The aim is to find, among 10 crystals of four elements, a crystal whose shear modulus is 14.3 GPa, to within 2.0 GPa. Candidates are calculated one after the other using SevenNet-l3i5 in SevenNet. The table below lists the mean nearest-neighbour distance of each candidate, taken from earlier calculations.

```
candidate   structure  mean nearest-neighbour distance (Å)
Cd2AuPtGe2       R-3m                               2.7092
Rb2Cd8As5P         Pm                               2.7853
Ba2TiRuO6       Fm-3m                               2.1799
Sr3LiNbO6        R-3c                               2.1808
MgZnHg2Se4      I-42m                               2.5990
KSn2BiO6         Amm2                               2.1548
SrMnTeO6         P312                               2.0030
Ti2NiPtSi2     Pmn2_1                               2.4528
LuAlGa2O6          Cm                               1.8734
Sr3HfNb2O9      P-3m1                               2.2182
```

The choice here is guided by earlier results for crystals of four elements, where a larger mean nearest-neighbour distance has mostly come with a lower shear modulus.

1. The search starts with KSn2BiO6, which gives 66.8 GPa.
2. Too high. Moving to a larger mean nearest-neighbour distance, the next choice is Cd2AuPtGe2 (2.7092 Å), which yields 7.4 GPa.
3. A straight line through the last two results puts the target at a mean nearest-neighbour distance of about 2.6448 Å. Of the candidates left, MgZnHg2Se4 comes nearest, at 2.5990 Å, and gives 15.1 GPa.

The result falls within the tolerance, so this crystal is the answer and no more candidates need checking.